Which strain along [0001] under uniaxial stress gives CaAl2GaAs (P3m1) a volume per atom of 21.90 Å³, within 0.02 Å³? To find out, we calculate the volume per atom with PBE in VASP at several settings. The choice is restricted to -3, -2, -1 and 0 %, since these are the only settings at which a run can be made.

The first run, at 0 %, gives 22.27 Å³. So far the value is too high. Physics gives a clear hint here: stretching a crystal usually gives it more volume. Following that hint, we move to -1 % and obtain 22.14 Å³. A straight line through the last two runs reaches the target at about -2.8 %. The nearest setting available is -3 %, which gives 21.90 Å³. The search is finished, since this value is close enough to 21.90 Å³. It took three runs.

For reference, every run from the steps above is collected in the following table, in the order in which it was made.

```json
[
  {"strain (%)": 0, "volume per atom (Å³)": 22.27},
  {"strain (%)": -1, "volume per atom (Å³)": 22.14},
  {"strain (%)": -3, "volume per atom (Å³)": 21.90}
]
```